Among 11 crystals that contain cadmium, we searched for one with a transverse speed of sound of 2.284 km/s, within 0.040 km/s, calculating the transverse speed of sound with SevenNet-0 in SevenNet 0.13.0 for one candidate at a time. Values of the volume per atom from earlier calculations were available for all candidates and are given below.

```
candidate	structure	volume per atom (Å³)
MnCdSe2	I-42d	27.8
CdPb5Se6	C2/m	29.0
MgZn2CdSe4	Cm	26.0
MgZnCd2O4	P-4m2	14.6
ZnCdGeSnO6	R3	12.7
Cd2SnSe3	P-3m1	25.1
Cd8Te4SeS3	P3m1	31.6
AlGaCdS4	P2	23.5
Cd3HgSeS3	P3m1	27.3
CsCdF3	cubic perovskite	19.1
In2Cd	antifluorite	28.4
```

Earlier results for crystals that contain cadmium showed that those with a larger volume per atom mostly had a lower transverse speed of sound. This trend guided the choice of candidates. First, 2.105 km/s was obtained for CsCdF3. As the result was too low, MgZnCd2O4 followed, with a smaller volume per atom of 14.6 Å³. It gave 2.303 km/s. This crystal was accordingly the one sought, and no further candidates were examined after two runs.